To find the strain along [001] under uniaxial stress at which Si11GeN16 (P1) has a transverse strain of -0.383 % (within 0.050 %), I ran a series of SevenNet-l3i5+D3(BJ) calculations with SevenNet. We can run the calculation at -2, -1, +1 and +2 % and at no other setting.

Starting at -2 %, the calculation yields 0.512 %. At this point the result is too high. We know that a crystal that is stretched in one direction usually shrinks across it, so the search moves to -1 %, and that run gives 0.254 %. Drawing a straight line through the two most recent points puts the target near +1.5 %, so the next run is at +1 %, the closest setting available, and it yields -0.252 %. The last step went the right way but not far enough, so the next run is further on at +2 %, giving -0.500 %. The search ends without a match. Between +1 % and +2 %, two adjacent settings, the result passes through -0.383 %, but neither falls within the tolerance. The nearer of the two is +2 %, giving -0.500 %, and a linear estimate places the target near +1.5 %.